## Locating the biaxial strain in the (100) plane at which BiSBr (Pnma) reaches a target density

The target is a density of 6.50 g/cm³ for BiSBr (Pnma), with a tolerance of 0.02 g/cm³. We vary the biaxial strain in the (100) plane and calculate each setting with PET-OMat-S+D3(BJ) in UPET. The choice is limited to -3, -1.5, 0, +1.5 and +3 %. Runs at other settings are not possible.

The search begins at -1.5 %, with a result of 6.73 g/cm³. The result so far is too high, and stretching a crystal usually lowers its density. On that basis the search continues with 0 %, which returns 6.62 g/cm³. Drawing a straight line through the last two results, we expect the target at about +1.6 %. The nearest setting we can use is +1.5 %, and it gives 6.50 g/cm³. The result lies within the tolerance, which completes the search after three runs.